Among 10 crystals of space group P3m1, one with a volume per atom of 24.3 Å³, within 0.4 Å³, is sought. The volume per atom is obtained with LDA in CP2K, one candidate per run. Known values of mean atomic mass for all candidates are listed here.

| candidate | mean atomic mass (u) |
|---|---|
| Zn3CdS4 | 54.60 |
| MgZn3Se4 | 67.04 |
| AlBSbP | 47.63 |
| AlGa4InP6 | 50.54 |
| SnSeS | 76.58 |
| Si5Ge2Sn | 50.55 |
| Si3Ge3C2 | 40.77 |
| Ge11Sn5 | 87.03 |
| Al4InBN6 | 26.47 |
| Sb2PCl | 77.49 |

For crystals of space group P3m1, earlier results link a higher mean atomic mass with a larger volume per atom in most cases. Candidates are picked on that basis.

Starting with MgZn3Se4, the result is 22.8 Å³.

To bring the value up, SnSeS is calculated next, with a higher mean atomic mass of 76.58 u. It yields 23.0 Å³.

The result is too low, so the next candidate has a higher mean atomic mass: Sb2PCl, at 77.49 u. It gives 24.6 Å³.

This is within the tolerance. The search ends after three runs with this crystal.